One of 9 crystals of space group Pmmm with an effective hole mass of 0.355 mₑ, within a tolerance of 0.080 mₑ, is sought. The candidates are calculated in turn with r2SCAN, using the unnamed code.

Values of the band gap are available from earlier calculations for all candidates and are summarised in the following table.

```
candidate    band gap (eV)
Zr3GeO8                1.6
Ti2GeSnO8              1.9
Ca3GeSe4               1.6
ZrHfSiGeO8             2.2
Sc2AlInN4              1.3
Ca3SnSe4               1.4
Sn2Pb2N3F3             0.4
ZrHfTi2O8              2.3
Cs2Pb2I3Br3            1.6
```

The choice is guided by a trend seen in earlier results for crystals of space group Pmmm: among them, a larger band gap mostly goes with a larger effective hole mass. The search begins with Ti2GeSnO8, and its effective hole mass is found to be 1.655 mₑ. To lower the result, a crystal with a smaller band gap is required, and Sc2AlInN4, with 1.3 eV, is selected. It gives 0.396 mₑ. The target of 0.355 mₑ is met within the tolerance, and the search among the crystals ends here.